# Adjusting the pressure to obtain a target volume per atom for SiGe (P3m1)

Calculations with PBEsol in GPAW 26.7.0 were used to establish the pressure at which SiGe (P3m1) attained a volume per atom of 21.164 Å³, with a tolerance of 0.050 Å³. The grid of settings comprised 0, 1, 2 and 4 GPa only.

The first run, at 4 GPa, gave 20.490 Å³.

The run so far had given a value that was too low. The next setting, 1 GPa, was taken on the side indicated because pressure lowers the volume per atom. It yielded 21.164 Å³.

The result met the target of 21.164 Å³ within the tolerance, so no further runs were made.